For NaN3 (R-3m), the pressure is sought at which the maximum zone-centre phonon frequency without LO shift equals 2294.00 cm⁻¹ within a tolerance of 5.00 cm⁻¹. The maximum zone-centre phonon frequency without LO shift is calculated with PBEsol using VASP. Calculations are available only at 0, 3, 6 and 9 GPa.

The search begins at 0 GPa, where the result is 2251.08 cm⁻¹. A value that is too low at the very edge of the range leaves only one direction open. Accordingly, 3 GPa is tried next, with a result of 2292.87 cm⁻¹. The result meets the target of 2294.00 cm⁻¹ within the tolerance, so the search stops after two runs.